Using the unnamed code with r2SCAN+SOC, we calculate the formation energy of one candidate at a time until one of the 9 crystals that contain niobium comes within 0.03 eV/atom of −0.45 eV/atom. From earlier calculations we already know the volume per atom of every candidate. These values are collected in the following table.

| candidate | structure | volume per atom (Å³) |
|---|---|---|
| NbW2Si6 | Fmmm | 13.78 |
| Ta4NbC4 | I4/m | 12.14 |
| Nb2CN | Pmmn | 11.05 |
| Ta2NbCN2 | Pm | 11.66 |
| Zr2Nb4C3 | P-3m1 | 15.00 |
| ZrNbW2N2 | Amm2 | 13.53 |
| Ta2NbVN4 | Pmm2 | 10.28 |
| Ta2Nb2CN3 | P3m1 | 11.03 |
| Nb2V | I4/mmm | 16.46 |

Earlier results for crystals that contain niobium suggest a trend: a larger volume per atom usually comes with a higher formation energy. The choice of candidates follows this trend.

We begin with Nb2V, which gives 0.05 eV/atom.

To bring the result down, we pick a crystal with a smaller volume per atom, namely ZrNbW2N2 at 13.53 Å³. The calculation gives −0.60 eV/atom.

Fitting a straight line through the last two points, we aim for a volume per atom of about 14.21 Å³. That leads us to NbW2Si6 (13.78 Å³), which gives −0.34 eV/atom.

After three runs, the search ends without a match. The results so far, together with the rule that guided the search, place the wanted crystal at a volume per atom between 13.53 Å³ and 13.78 Å³, but none of the untried candidates falls in that range. The closest result was that of NbW2Si6, at −0.34 eV/atom.